To find a crystal among 8 crystals of space group Pmm2 whose maximum zone-centre phonon frequency without LO shift is 393.7 cm⁻¹, within 5.0 cm⁻¹, we run SevenNet-l3i5 calculations in SevenNet 0.13.0 for one candidate at a time. The following table gives the mean nearest-neighbour distance of the candidates, as found in earlier calculations.

```
candidate   mean nearest-neighbour distance (Å)
BaZr2SnO6                                2.1753
Ta2NbPS10                                2.2909
BaZr2GeO6                                2.1394
CrMoC2                                   2.0943
ZrNb2Pb3O9                               2.1789
HfTiPb2O6                                2.0571
BaSrTiSnO6                               2.1336
BaZr2PbO6                                2.2087
```

In earlier results for crystals of space group Pmm2, the mean nearest-neighbour distance and the maximum zone-centre phonon frequency without LO shift mostly move in opposite directions, those with a larger mean nearest-neighbour distance having a lower maximum zone-centre phonon frequency without LO shift. We follow this trend in choosing.

1. For BaSrTiSnO6, the first candidate, the result is 729.2 cm⁻¹.
2. This is too high, so we turn to a crystal with a larger mean nearest-neighbour distance: Ta2NbPS10, with 2.2909 Å. It gives 390.9 cm⁻¹.

It matches the target of 393.7 cm⁻¹, and the search stops with this crystal.